The aim is to find the biaxial strain in the (001) plane at which the band gap of SiGeO4 (Cmmm) equals 3.30 eV, within a tolerance of 0.03 eV. The calculations use PBE in FLEUR MaX-R8.1. The geometries were not optimised in this step, having previously been relaxed with PBEsol. The set of settings at which calculations were possible is limited to -1.5, 0, +1.5 and +3 %.

The search begins at 0 %, where the value obtained is 3.10 eV. The result falls short of the target, but one run alone does not show which way to move. A second run at +1.5 % gives 2.91 eV. Drawing a straight line through the two most recent results suggests about -1.6 %. The run is therefore made at -1.5 %, the nearest available setting, and yields 3.31 eV. Since this agrees with the target of 3.30 eV to within the tolerance, the search concludes after three runs.